## Adjustment of biaxial strain in the (0001) plane to reach the required strain normal to the plane of ZnGeO3 (R3c)

The task is to determine the biaxial strain in the (0001) plane that brings the strain normal to the plane of ZnGeO3 (R3c) to -1.3 % within 0.1 %. All runs use rigid-ion Morse in LAMMPS. The set of permitted settings is -2, -1, +1 and +2 %. Runs outside this set are not possible.

Starting at +1 %, the calculation gives -0.7 %.

The current value is too high. Since a crystal that is stretched in a plane usually gets thinner across it, the next run uses +2 %. It gives -1.3 %.

The target of -1.3 % is met within tolerance, and the search stops here.